# Adjusting the biaxial strain in the (0001) plane to obtain the required strain normal to the plane in GaInS3 (R3c)

The question addressed here is which biaxial strain in the (0001) plane gives GaInS3 (R3c) a strain normal to the plane of 1.08 %, to within 0.20 %. Runs are carried out with r2SCAN in the unnamed code. The available runs are restricted to -3, -1.5, +1.5 and +3 %.

The search begins at +3 %, where the value is −2.04 %. The value so far is too low. Since a crystal that is stretched in a plane usually gets thinner across it, the next setting lies on the side this indicates, and −1.5 % gives 1.09 %.

This falls within tolerance, so the search is complete after two runs. An interpolation between runs places the exact value of 1.08 % at around −1.49 %.